This search looks for the biaxial strain in the (0001) plane giving Zr5CuPb3 (P6_3/mcm) a mean nearest-neighbour distance of 2.863 Å, with a tolerance of 0.001 Å. Each run is a PBE calculation in the unnamed code. For reference, the available settings are -1, -0.5, 0, +0.5 and +1 %, and no others.

We begin at −1 %, which gives 2.856 Å. Current result too low. Physically, stretching a crystal usually moves its atoms apart. That points towards −0.5 %, which returns 2.861 Å. The last step went the right way but not far enough, so the next run is at 0 %, further on. It gives 2.866 Å. No setting hits the target. −0.5 % and 0 % are neighbours and 2.863 Å lies between their results, but neither is within the tolerance. Closest is −0.5 % at 2.861 Å. A straight line between the two reaches 2.863 Å at about −0.30 %.